**Looking for a target minimum optical phonon frequency among crystals of three elements**

The goal: among 10 crystals of three elements, find a minimum optical phonon frequency of 90.3 cm⁻¹. Within 5.0 cm⁻¹ is fine. The minimum optical phonon frequency comes from optB86b-vdW, run in VASP, candidate by candidate. Each candidate has a known mean nearest-neighbour distance from earlier calculations. They are listed below.

<table>
<tr><th>candidate</th><th>structure</th><th>mean nearest-neighbour distance (Å)</th></tr>
<tr><td>GaInS2</td><td>P-6m2</td><td>2.4476</td></tr>
<tr><td>In2TeSe</td><td>R3m</td><td>2.7651</td></tr>
<tr><td>BaSrTe2</td><td>R-3m</td><td>3.3823</td></tr>
<tr><td>Al4PN3</td><td>P-43m</td><td>1.9983</td></tr>
<tr><td>ZnHgSe2</td><td>R3m</td><td>2.5223</td></tr>
<tr><td>ZrHfO4</td><td>P-4m2</td><td>2.0736</td></tr>
<tr><td>AgWO3</td><td>cubic perovskite</td><td>2.1200</td></tr>
<tr><td>ScInN2</td><td>R-3m</td><td>2.2743</td></tr>
<tr><td>SiSn3C4</td><td>P-43m</td><td>2.0295</td></tr>
<tr><td>ZrRu3C</td><td>Pm-3m</td><td>2.2056</td></tr>
</table>

For crystals of three elements, a larger mean nearest-neighbour distance mostly goes with a lower minimum optical phonon frequency. That is what earlier results show. So it guides our choice.

For ZnHgSe2, the minimum optical phonon frequency is 27.4 cm⁻¹. That's our starting point. That's below the target. We go for a smaller mean nearest-neighbour distance: AgWO3, with 2.1200 Å. Result: 84.4 cm⁻¹. Linear estimate: a mean nearest-neighbour distance of about 2.0784 Å. Closest remaining: ZrHfO4, at 2.0736 Å. Value: 89.9 cm⁻¹. Good. This is the crystal we wanted.